For MoAsBr (R3m), the task is to find the pressure at which the density comes to 7.10 g/cm³, give or take 0.01 g/cm³. The runs were done with PBE+D3(BJ) in VASP. Since the calculations can only be done at 0, 0.5, 1 and 2 GPa, the question really comes down to which of these settings gets closest.

A first run at 0 GPa gives 7.03 g/cm³. The current result is too low, and pressure raises the density. Putting those two together, the next setting to try was 1 GPa. It gave 7.16 g/cm³.

A straight line through the last two runs reaches the target at about 0.54 GPa. The nearest setting available is 0.5 GPa, which gives 7.10 g/cm³. This result is within the tolerance, which ends the search.